# Determination of the thickness of a film with (010) faces at which KCSN (Pbcm) attains a specified mean nearest-neighbour distance

The thickness of a film with (010) faces at which the mean nearest-neighbour distance of KCSN (Pbcm) reaches 1.714 Å, within 0.002 Å, is sought. It is determined by calculations with PBEsol in the unnamed code. The available settings are restricted to 6.6, 9.9, 13.1 and 16.4 Å.

The first run, at 16.4 Å, gives 1.719 Å.

At the outermost setting used in the first run, the value came out too high, which leaves only the settings on one side. Of these, 13.1 Å is taken next and gives 1.713 Å. The result agrees with the target, 1.714 Å, to within the tolerance. The search is therefore stopped.